**Progress on adjusting strain along [1-100] under uniaxial stress to bring the minimum direct gap of AlGaO3 (R3c) to a target value**

Using HSE06 in the unnamed plane-wave code, we search for the strain along [1-100] under uniaxial stress that brings the minimum direct gap of AlGaO3 (R3c) to 5.90 eV, accepting any result within 0.01 eV. The crystal structures were relaxed beforehand with PBEsol, a different method from the one used for these values. Only the settings -1, -0.5, 0, +0.5 and +1 % are available for runs.

Our first calculation was done at 0 %. It gives 5.87 eV.

The value is below the target. With only one point we cannot yet see the direction, so the next run was at +0.5 %, giving 5.84 eV.

A straight line through the last two runs reaches the target at about -0.50 %. The nearest setting available is -0.5 %, and it gives 5.88 eV.

From a linear estimate through the last two points, the target lies near -1.00 %. We ran the closest available setting, -1 %, and obtained 5.90 eV.

The value is within the tolerance, and we stopped the search at this point, after four runs in total.